To find a crystal among 13 crystals of three elements whose maximum zone-centre phonon frequency without LO shift equals 246.8 cm⁻¹ within 20.0 cm⁻¹, we calculated the maximum zone-centre phonon frequency without LO shift candidate by candidate using PET-OMAD-S in UPET.

Values of the mean nearest-neighbour distance for all candidates are available from earlier calculations and are listed below.

<table>
<tr><th>candidate</th><th>mean nearest-neighbour distance (Å)</th></tr>
<tr><td>TiZnSb2 (R3m)</td><td>2.64</td></tr>
<tr><td>Ga2HgS4 (I-4)</td><td>2.32</td></tr>
<tr><td>MgGeN2 (R3m)</td><td>1.88</td></tr>
<tr><td>ScNbO4 (P-4m2)</td><td>2.00</td></tr>
<tr><td>Al4SbP3 (R3m)</td><td>2.40</td></tr>
<tr><td>TiCoAs (half-Heusler)</td><td>2.40</td></tr>
<tr><td>NaHO (P2_1/m)</td><td>1.42</td></tr>
<tr><td>Cd3Cu3P4 (P-43m)</td><td>2.43</td></tr>
<tr><td>HfWC (P3m1)</td><td>2.17</td></tr>
<tr><td>Al4Sb3P (P-43m)</td><td>2.51</td></tr>
<tr><td>Zn2SeS (P3m1)</td><td>2.35</td></tr>
<tr><td>Si3Ge3Pb2 (Cm)</td><td>2.46</td></tr>
<tr><td>Mg5Ge3H (I4/mcm)</td><td>2.33</td></tr>
</table>

The choice of candidates was guided by earlier results for crystals of three elements, in which a larger mean nearest-neighbour distance mostly goes together with a lower maximum zone-centre phonon frequency without LO shift.

The initial calculation, for Al4Sb3P, gives 361.8 cm⁻¹.

As the value lies above the target, the search continued with TiZnSb2, which has a larger mean nearest-neighbour distance of 2.64 Å and gives 257.0 cm⁻¹.

This crystal is therefore the one sought, and the search ended after two runs.